Finding a crystal with a chosen transverse speed of sound among crystals of two elements

In this example we had 10 crystals of two elements and wanted to find one with a transverse speed of sound of 2.31 km/s, within 0.10 km/s. We calculated the transverse speed of sound with PET-MAD-S 1.6+D3(BJ) in UPET 0.3.1, one candidate at a time.

For each candidate, the mean nearest-neighbour distance was available from earlier calculations, and we gathered these values into the table below.

```
candidate    structure  mean nearest-neighbour distance (Å)
Sn3N4             P31c                                2.028
TaAs            I4_1md                                2.599
HfO2              Pa-3                                2.101
CdTe            P6_222                                2.851
GeC               P3m1                                1.971
AlSb       zinc blende                                2.664
SiSe2            I-42d                                2.285
CdTe          wurtzite                                2.821
GeC             P6_3mc                                1.971
AlAs       zinc blende                                2.448
```

Among crystals of two elements, a larger mean nearest-neighbour distance had mostly gone together with a lower transverse speed of sound in earlier results. This pattern helped us decide which candidate to try.

We started with CdTe (wurtzite). Its transverse speed of sound was 1.49 km/s. The result was below the target. We therefore picked TaAs, with a smaller mean nearest-neighbour distance of 2.599 Å, and got 2.83 km/s. A straight line through the last two results put the target at a mean nearest-neighbour distance of about 2.685 Å. Of the candidates left, AlSb came nearest (2.664 Å), and it gave 2.49 km/s. At this point the search stopped without a match. Based on the results so far and the rule that guided the search, the crystal we wanted should have had a mean nearest-neighbour distance between 2.664 Å and 2.821 Å, but none of the untried candidates fell in that range. The closest result came from AlSb, with 2.49 km/s.